Calculations with r2SCAN in VASP 6.6.1 were made for one candidate after another, to find among 13 crystals of space group R-3m that contain silver one with a Fermi velocity of 12.3 ×10⁵ m/s within 0.4 ×10⁵ m/s.

Before the search, the mean nearest-neighbour distance of each candidate was known from earlier calculations. The values were these.

```
candidate  mean nearest-neighbour distance (Å)
NiAg                                     2.687
CuAg                                     2.709
AgRu                                     2.724
AgAuO2                                   2.098
CoAg                                     2.687
NbAg                                     2.832
SrGaAg2                                  2.828
GaAgTe2                                  2.893
TlAgO2                                   2.122
AgSbTe2                                  3.027
AgPt                                     2.792
InAg                                     2.974
Ag                                       2.902
```

For crystals of space group R-3m that contain silver, earlier results showed that the Fermi velocity was mostly higher where the mean nearest-neighbour distance was larger. The search made use of this.

First, SrGaAg2 was calculated, giving 7.3 ×10⁵ m/s. This was too low, so a crystal with a larger mean nearest-neighbour distance came next: InAg, with 2.974 Å. It gave 12.1 ×10⁵ m/s. This crystal was the one sought, and no further candidates were examined.